Calculations with PBEsol, run in VASP 6.6.1, were set up to find the share of Si replaced by Sn at which the mean nearest-neighbour distance of SiO2 (Fd-3m) reached 1.6240 Å, give or take 0.0050 Å. Only a fixed set of settings was available for the simulations: 0, 25, 50, 75 and 100 %.

At 0 %, the starting point, the result was 1.6100 Å.

Since the first run, at one end of the settings, had landed too low, the remaining candidates all lay on one side of it. The calculation at 25 % followed and returned 1.6358 Å. The search ended without a match. Between 0 % and 25 %, adjacent in the list of settings, the result passed through 1.6240 Å, but neither run was close enough. The nearer result belonged to 25 %, at 1.6358 Å. Drawing a straight line between the two suggested the target would be reached at roughly 14 %.